### A crystal with the wanted minimum direct gap among crystals that contain arsenic

We looked for a crystal with a minimum direct gap of 6.128 eV, give or take 0.060 eV, among 12 crystals that contain arsenic. Candidates were calculated one by one with mBJ in VASP. All geometries were relaxed with PBE first, and the values here were calculated on those.

Here is the mean atomic mass of every candidate, known beforehand:

| candidate | mean atomic mass (u) |
|---|---|
| Al5Sb2As2P (Cm) | 55.92 |
| Ga3InAs4 (P-43m) | 77.96 |
| GaAl3As4 (Pm) | 56.29 |
| Al4SbAsP2 (Cm) | 45.82 |
| Al3GaAs3P (R3m) | 50.80 |
| Al5As2P3 (I-4m2) | 37.77 |
| Al2AsP (R3m) | 39.96 |
| Al4SbAs2P (P-42m) | 51.31 |
| Mg3As2O8 (P2_1/c) | 26.98 |
| Ta2PbAs2O9 (I4/mmm) | 61.64 |
| Ga3As2P (I-4m2) | 65.00 |
| Ga4As3P (I-42m) | 66.83 |

The choice is guided by earlier results for crystals that contain arsenic, where the minimum direct gap is mostly smaller when the mean atomic mass is higher. The search begins with Ga3As2P, at 1.655 eV. That is too low, so next comes a crystal with a lower mean atomic mass: Mg3As2O8, at 26.98 u. It gives 6.128 eV. That matches the target of 6.128 eV, so the search ends here.